At which biaxial strain in the (0001) plane does the band gap of ScAlN2 (P3m1) attain 2.94 eV, within a tolerance of 0.05 eV? This question is addressed by PBEsol calculations in Quantum ESPRESSO 7.5. Calculations could be carried out only at 0, +0.8, +1.6 and +2.4 %.

A first calculation is made at 0 %, giving 3.27 eV. A result that is too high at the outermost setting leaves only one direction open. The subsequent run therefore used +1.6 %, for which the value was 3.03 eV.

From a linear estimate through the last two points, the target is expected near +2.20 %. We therefore run at +2.4 %, the closest available setting, and obtain 2.78 eV. The target of 2.94 eV lies between the results for +1.6 % and +2.4 %, which are neighbouring settings, but neither result falls within the tolerance. The closer of the two is +1.6 %, at 3.03 eV. Linear interpolation between them reaches the target at approximately +1.89 %.